## Finding the biaxial strain in its plane that gives PdTe2 (single layer) the wanted mean nearest-neighbour distance

I looked for the biaxial strain in its plane that brings the mean nearest-neighbour distance of PdTe2 (single layer) to 2.6386 Å, within 0.0009 Å, using MACE-MPA-0 in MACE. For reference, the setup only allows runs at -2, -1, 0, +1 and +2 %.

I started at 0 % and got 2.6300 Å.

As the value is too low and stretching a crystal usually moves its atoms apart, the search shifts to +1 %. That run gave 2.6341 Å.

The linear estimate from the last two runs is about +2.1 %. I used the nearest available setting, +2 %, and got 2.6389 Å.

That sits within the tolerance of the target, so no further runs are needed. Total: three runs.